## Which biaxial strain in the (001) plane brings the volume per atom of AgI (P4/nmm) to a set value

We look for the biaxial strain in the (001) plane that brings the volume per atom of AgI (P4/nmm) to 29.850 Å³, allowing a deviation of 0.030 Å³. The runs are PBE+D3(BJ) calculations carried out in VASP 6.6.1. Here the available settings are -1.5, 0, +1.5 and +3 %, and results exist for no others.

The first run, at 0 %, gives 30.072 Å³.

As the value we have is too high, we use the fact that stretching a crystal usually gives it more volume to decide where to go next. This points to −1.5 %, for which the calculation gives 29.851 Å³. The result agrees with 29.850 Å³ to within the tolerance, and no further runs are needed.